### Finding the crystal among crystals that contain magnesium with the wanted band gap

This search goes through 12 crystals that contain magnesium looking for a band gap of 4.3 eV, within 0.2 eV. We run r2SCAN+rVV10 in VASP 6.6.1 on one candidate at a time. For the geometry, we relied on structures relaxed earlier with PBE. For guidance we have the mean atomic mass of all candidates, as follows:

| candidate | mean atomic mass (u) |
|---|---|
| Ca3MgF8 (Cmmm) | 25 |
| MgCd2SnS4 (Pmm2) | 62 |
| MgHgTe2 (P6_3mc) | 120 |
| KMgSb (P4/nmm) | 62 |
| MgCuPCl (I-4m2) | 39 |
| Mg2CdAg3 (P-3m1) | 81 |
| Mg7ZnO8 (P2/m) | 23 |
| LiMg2Sc3In2 (P-4m2) | 53 |
| MgRuAs2 (R3m) | 69 |
| MgCdSn2O6 (R3) | 47 |
| Mg3ZnO4 (Pm-3m) | 25 |
| LiMg2In2Ir3 (P-4m2) | 108 |

Previous calculations on crystals that contain magnesium show a pattern: where the mean atomic mass is higher, the band gap is mostly smaller. This steers our choice.

The first candidate is MgCdSn2O6, and it gives 2.2 eV. Too low. Going to a lower mean atomic mass, we tried Mg7ZnO8 (23 u) and got 4.3 eV. This crystal meets the target of 4.3 eV, which completes the search.